Finding the biaxial strain in the (010) plane that brings Mo2TeSe3 (Imm2) to a chosen in-plane stress

To find where the in-plane stress of Mo2TeSe3 (Imm2) comes to -6.421 GPa, within 0.600 GPa, we vary the biaxial strain in the (010) plane and calculate each setting with r2SCAN+D3(BJ) in VASP. We can compute the crystal only at -3, -1.5, +1.5 and +3 %.

At +3 %, the calculation returns 5.495 GPa. So far the result is too high, and physics points the way: more stretching needs more tensile stress. The search therefore tries +1.5 % and obtains 2.882 GPa. A linear estimate from the last two results points to about -3.8 %. We run the closest setting, -3 %, and get -6.768 GPa. That is within the tolerance, so the search stops here.

Every run mentioned so far appears in the table below, listed in the order it took place.

| strain (%) | in-plane stress (GPa) |
|---|---|
| 3 | 5.495 |
| 1.5 | 2.882 |
| -3 | -6.768 |